# The band gap of crystals that contain tantalum and the search for a specified value

Which of 8 crystals that contain tantalum has a band gap of 2.95 eV, to within 0.10 eV? To answer this, candidates are calculated one after another with AM05 in VASP 6.6.1. The calculations were performed on structures that had been relaxed with PBE beforehand. Known values of the mean atomic mass are listed for each candidate in the table below.

| candidate | mean atomic mass (u) |
|---|---|
| TaNbCN (P3m1) | 74.97 |
| TaMo3 (Fm-3m) | 117.20 |
| TaAlO4 (P-4m2) | 45.32 |
| Ta2VCN2 (P3m1) | 75.48 |
| Na2TaNbO6 (R3) | 41.58 |
| Ba2TaPO6 (P4/mmm) | 58.26 |
| Li2TaNbO6 (R3) | 38.37 |
| TaAlO4 (I4_1md) | 45.32 |

Earlier results for crystals that contain tantalum show that those with a higher mean atomic mass mostly have a smaller band gap. This guides the choice of candidates.

Starting with TaNbCN, one obtains a band gap of 0.00 eV. Since the result is too low, the search moves to a lower mean atomic mass. The candidate Na2TaNbO6, whose mean atomic mass is 41.58 u, gives 4.23 eV. This is too high, so a crystal with a higher mean atomic mass is taken next. The choice is Ba2TaPO6, with a mean atomic mass of 58.26 u, and it gives 0.00 eV. This is too low, so a crystal with a lower mean atomic mass is taken next. The choice is TaAlO4 (P-4m2), with a mean atomic mass of 45.32 u, and it gives 2.92 eV. Accordingly, this is the crystal sought, and the search is concluded.